This section follows a search for the strain along [1-100] under uniaxial stress at which the volume per atom of Nb2CO (R-3m) equals 11.287 Å³ within 0.005 Å³, using PBEsol in VASP. Runs exist for -1, 0, +1 and +2 % and for no other settings, so the question has to be answered on this grid.

The search begins at 0 %, where the value is 11.213 Å³. Our current result is too low. We know from physics that stretching a crystal usually gives it more volume. This points to +2 % as the next setting, and the calculation gives 11.284 Å³. This is within the tolerance of the target, so the search ends here.